## A screen of crystals of three elements by longitudinal speed of sound

The goal was to find, among 12 crystals of three elements, a crystal with a longitudinal speed of sound of 7.89 km/s, give or take 0.20 km/s. Candidates were calculated one by one with MACE-MPA-0 in MACE. Before the search, the mean atomic mass was on hand for all candidates:

| candidate | structure | mean atomic mass (u) |
|---|---|---|
| Fe3Co2Ni7 | P2/m | 58.0 |
| AuSnAs | C2 | 130.2 |
| TaAl5Rh4 | P4/mmm | 72.8 |
| Zn7Se3S4 | R3m | 58.8 |
| CoMoSi4 | P4/mmm | 44.5 |
| TaNb5O15 | P1 | 42.2 |
| NiPtW2 | C2/m | 155.4 |
| TiRu2Ge | P4/mmm | 80.7 |
| YSc2N3 | Cmcm | 36.8 |
| Sc3AlN | Pm-3m | 35.2 |
| InTlP2 | R3m | 95.3 |
| WSiC2 | R3m | 59.0 |

This rule held for crystals of three elements in earlier results: those with a higher mean atomic mass mostly had a lower longitudinal speed of sound. It shaped the order of the search.

First came Zn7Se3S4, and its longitudinal speed of sound turned out to be 4.77 km/s. Too low, and the search moved to a lower mean atomic mass, choosing Sc3AlN (35.2 u), which gave 7.87 km/s. That was close enough to 7.89 km/s, so this crystal was the one the search had been looking for. It took two runs.